We have 11 crystals that contain tellurium and want one whose band gap is 1.29 eV, give or take 0.07 eV. We calculate the band gap for one candidate after another with AM05 in Quantum ESPRESSO. Earlier calculations tell us the formation energy of all the candidates. Let us write them down.

| candidate | structure | formation energy (eV/atom) |
|---|---|---|
| MgHgTe2 | I-42d | −0.4700 |
| MgBeCd2Te4 | P3m1 | −0.4104 |
| Cd3Hg2Te5 | R3m | −0.3003 |
| Cd4TeSe3 | Pm-3m | −0.3854 |
| Mg4TeSe3 | Pm-3m | −1.0881 |
| MgZn2BeTe4 | P3m1 | −0.4340 |
| Ca4TeSe3 | Pm-3m | −1.8885 |
| CdHgTeSe | R3m | −0.3307 |
| ZnHgTeSe | R3m | −0.2894 |
| Zn4TeSe3 | Pm-3m | −0.3016 |
| MgBeHg2Te4 | P3m1 | −0.2823 |

Among crystals that contain tellurium, a higher formation energy mostly goes with a smaller band gap, judging by earlier results. That guides our choice here.

We begin with Zn4TeSe3 and get 0.00 eV. That lands too low. We choose Mg4TeSe3, which has a lower formation energy of −1.0881 eV/atom, and get 1.27 eV. This crystal fits 1.29 eV, and the search ends here after two runs.